Matching a wanted electronic permittivity across crystals that contain titanium

Which of 11 crystals that contain titanium has an electronic permittivity of 2.7, within 0.2? We calculate the electronic permittivity for one candidate at a time, with PBE in the unnamed plane-wave code.

Earlier work gives us the minimum direct gap for all candidates. The table collects them.

```
candidate         structure  minimum direct gap (eV)
TiO2               P4_2/nmc                    2.584
HfTi3O8               P-4m2                    2.419
TiO2               P4_2/mnm                    1.860
TiPtSn         half-Heusler                    1.446
TiO2               I4_1/amd                    2.430
TiO2                 C222_1                    3.286
BaTiO3                  R3m                    3.056
TiSiO4                F-43m                    4.255
TiO2                 P3_121                    3.441
SrTiO3               I4/mcm                    1.929
SrTiO3     cubic perovskite                    2.200
```

Among crystals that contain titanium, a larger minimum direct gap mostly goes with a lower electronic permittivity, as earlier results show. This guides our next pick.

First we calculate SrTiO3 (I4/mcm). We get 6.3. The result lies above the target. The next candidate needs a larger minimum direct gap. We take TiO2 (P4_2/nmc) (2.584 eV) and get 7.7. TiO2 (P4_2/nmc) breaks the rule of thumb. Its result moves away from the target. The minimum direct gap alone does not decide. We continue. We need a lower value, so we move to a larger minimum direct gap. TiO2 (P3_121) has 3.441 eV and gives 3.6. This is too high. So we pick a crystal with a larger minimum direct gap: TiSiO4, with 4.255 eV. It gives 2.6. So this crystal is the one we want. The search ends.